Looking for the biaxial strain in the (001) plane that gives HfTi3Si4 (Pm) a mean nearest-neighbour distance of 2.53 Å (within 0.01 Å). Using r2SCAN in VASP 6.6.1. We can compute at -2, -1, 0, +1 and +2 % and at no other settings.

Run 1, at 0 %, gives 2.50 Å.

Value too low at this point. Stretching a crystal usually moves its atoms apart, so we try +1 % next. The run gives 2.51 Å.

By a straight line through the last two points, the target lies at about +3.0 %. The run at +2 %, the closest setting available, gives 2.53 Å.

This meets the target of 2.53 Å. Done after three runs.